**Screening crystals of three elements by their maximum zone-centre phonon frequency without LO shift**

Which of 11 crystals of three elements has a maximum zone-centre phonon frequency without LO shift of 494.95 cm⁻¹, within 20.00 cm⁻¹? To find out, we calculate the maximum zone-centre phonon frequency without LO shift with r2SCAN in the unnamed code, one candidate at a time. Before starting, it helps to look at the mean nearest-neighbour distance of the candidates, which earlier calculations have already provided.

| candidate | structure | mean nearest-neighbour distance (Å) |
|---|---|---|
| Al3Ga2P5 | I-4m2 | 2.368 |
| ScInO3 | P6_3/mmc | 2.084 |
| MnFe2Pt5 | I4/mmm | 2.731 |
| Ca2SeS | P-6m2 | 2.832 |
| TiGe3O8 | Pmmm | 1.889 |
| TiRuO4 | P-42_1m | 1.928 |
| Al6Sb5P | Pmm2 | 2.574 |
| NbTlO4 | P2/c | 1.964 |
| AgGaS2 | I-42d | 2.354 |
| Ti3NbN4 | Cmmm | 2.120 |
| Al2Se2S | Imm2 | 2.282 |

To choose among the candidates, we relied on a trend seen in earlier results for crystals of three elements: a larger mean nearest-neighbour distance mostly goes with a lower maximum zone-centre phonon frequency without LO shift.

Our first choice is Ti3NbN4, with a calculated maximum zone-centre phonon frequency without LO shift of 598.79 cm⁻¹. Since we are above the target, we look for a larger mean nearest-neighbour distance. For Al2Se2S it is 2.282 Å, and the result is 490.90 cm⁻¹. That matches the target of 494.95 cm⁻¹, and so this crystal is the one sought. The search took two runs in total.